Which thickness of a film with (110) faces gives AlAgS2 (I-42d) a mean nearest-neighbour distance of 2.268 Å, within 0.001 Å? We address this with PBEsol calculations in VASP 6.6.1. Calculations are available only at 4, 6, 8 and 9.9 Å.

At 8 Å, the first calculation yields 2.278 Å. This value is too high. One run does not show the direction, so we try 6 Å. It gives 2.268 Å. It matches 2.268 Å within the tolerance. The search ends after two runs.